The aim is to identify, among 11 lead-doped crystals, a crystal whose substitution energy is 2.140 eV within 0.200 eV. Candidates are calculated sequentially with PET-OMat-S, using UPET. The table below lists the change in volume per atom of each candidate, taken from earlier calculations.

| candidate | crystal structure | defect | change in volume (%) |
|---|---|---|---|
| AlGaIn3Sb5 | R3m | Pb-doped, cell of 40 atoms | 0.864 |
| Fe6PdPt | P4/mmm | Pb-doped, cell of 32 atoms | 1.635 |
| Li2InPd | F-43m | Pb-doped, cell of 32 atoms | 0.715 |
| RuSbAs | Pmn2_1 | Pb-doped, −1% biaxial strain in the (010) plane, cell of 24 atoms | 1.399 |
| ZrMoN2 | P-6m2 | Pb-doped, cell of 36 atoms | 2.380 |
| Sc3InN4 | I4/mmm | Pb-doped, cell of 32 atoms | 1.487 |
| In2Ge2O7 | C2/m | Pb-doped, cell of 33 atoms | 1.726 |
| ZrN | rock salt | Pb-doped, cell of 32 atoms | 2.810 |
| GaInP2 | P3m1 | Pb-doped, cell of 36 atoms | 0.927 |
| Nb | bcc | Pb-doped, cell of 32 atoms | 0.997 |
| Al5GaN6 | P31m | Pb-doped, cell of 36 atoms | 3.179 |

Earlier results for lead-doped crystals show that those with a larger change in volume per atom mostly have a higher substitution energy. This guides the choice of candidates.

The first calculation, for Pb-doped ZrMoN2, gives 4.506 eV.

The result is too high. The next candidate therefore has a smaller change in volume per atom: Pb-doped Sc3InN4, at 1.487 %, which gives 2.152 eV.

The value is within the tolerance of the target, so this is the crystal that was looked for, and two runs were needed.